To locate the biaxial strain in the (001) plane that brings the mean nearest-neighbour distance of Ni2PdPt (C2/m) to 2.557 Å (tolerance 0.005 Å), we carried out a series of SevenNet-0 calculations with SevenNet. Calculations are available only at the following settings: -3, -2, -1 and 0 %.

We began at 0 %, which yields 2.614 Å.

It is known that stretching a crystal usually moves its atoms apart. As the value so far was too high, the search moved to −2 %, where the result was 2.571 Å.

A straight line through the last two runs reaches the target at about −2.7 %. The nearest available setting, −3 %, gives 2.547 Å.

Between the neighbouring settings −3 % and −2 %, the computed values enclose the target of 2.557 Å, yet both lie outside the tolerance. The best available result is therefore that of −3 %, 2.547 Å. On linear interpolation, the target would be reached at approximately −2.6 %.